To find which of 11 crystals of three elements reaches a mean nearest-neighbour distance of 2.84 Å within 0.05 Å, calculations with rev-vdW-DF2 in VASP are made candidate by candidate. Listed below is the mean atomic mass of every candidate, which is known in advance.

| candidate | structure | mean atomic mass (u) |
|---|---|---|
| SiSn3C2 | P3m1 | 68 |
| InB3N4 | Pmm2 | 25 |
| CoSO | P3m1 | 36 |
| GeSn3C2 | Imm2 | 75 |
| CdGeO2 | P4mm | 54 |
| B3SbN2 | P31m | 30 |
| VGe2As | R3m | 68 |
| MgSn2O3 | P4/nmm | 52 |
| PdMoTe4 | P-3m1 | 119 |
| PbIF | P4/nmm | 118 |
| CoBr2Cl | Cmcm | 64 |

Earlier results for crystals of three elements show that those with a higher mean atomic mass mostly have a larger mean nearest-neighbour distance, which guides the choice among these candidates.

The first candidate is MgSn2O3, and its mean nearest-neighbour distance comes out as 2.17 Å. Too low a result calls for a higher mean atomic mass, and PbIF, with 118 u, gives 2.83 Å. Since this is within the tolerance of the target value, this crystal is the one that was looked for, found after two runs.